Which biaxial strain in the (010) plane gives Zn3HgSe2S2 (Amm2) the density we want?

At which biaxial strain in the (010) plane does the density of Zn3HgSe2S2 (Amm2) reach 5.718 g/cm³, within 0.010 g/cm³? I answer this with PBEsol calculations in Quantum ESPRESSO. Keep in mind that the calculations cover just -1, 0, +1 and +2 %. Values in between were not computed.

I begin with 0 %, which yields 5.788 g/cm³. With the value too high, I look at what we know: stretching a crystal usually lowers its density. This points me to +2 %, and that run gives 5.654 g/cm³.

The linear estimate from the last two runs is about +1.0 %. I use +1 %, the nearest available setting, which gives 5.722 g/cm³. Close enough: the search finishes here, after three runs in total.